The goal is a crystal with an ionisation energy of 6.4 eV, within 0.1 eV. The candidates are 17 films that contain phosphorus. We compute them one after another with r2SCAN in VASP. Before computing these properties, we relaxed each structure with PBEsol.

Earlier calculations give the band gap of each candidate, as listed below.

```
candidate,crystal structure,film,band gap (eV)
AlInAsP(11-20),R3m,4.1 Å,2.17
In2PBr(100),Pmn2_1,8.3 Å,0.69
GaP(110),zinc blende,3.8 Å,2.09
Al3SbAsP(010),Cm,6.1 Å,0.40
Na3PTeS3(001),–,"14 Å, Te at the surface",2.00
Al2SbP(110),–,"9 Å, P at the surface",1.03
Al3As2P(100),I-4m2,6.0 Å,0.54
CaLiP(10-10),P-62m,18.0 Å,1.31
AlIn2P3(11-20),P3m1,8.1 Å,1.69
AlGa4P5(11-20),R3m,7.7 Å,1.49
In2PN(11-20),R3m,5.7 Å,0.64
AlP(110),zinc blende,3.9 Å,2.60
Al2In3P5(100),I-4m2,8.1 Å,1.49
Ga2In3AsP4(010),Imm2,6.1 Å,0.30
B2PN(11-20),R3m,7.2 Å,0.44
Al2Ga3P5(11-20),R3m,5.8 Å,0.66
Al5As4P(100),I-4,17.8 Å,0.51
```

Among films that contain phosphorus, those with a larger band gap mostly have a higher ionisation energy, according to earlier results. The search uses this trend.

1. In2PBr(100) is calculated first. The result is 5.1 eV.
2. This falls short of the target. The next candidate has a larger band gap. We choose Na3PTeS3(001), with 2.00 eV, which yields 5.9 eV.
3. The value lies below the target, so we move to a larger band gap. AlP(110) has 2.60 eV and gives 6.3 eV.

With this result inside the tolerance, the search identifies this crystal and stops.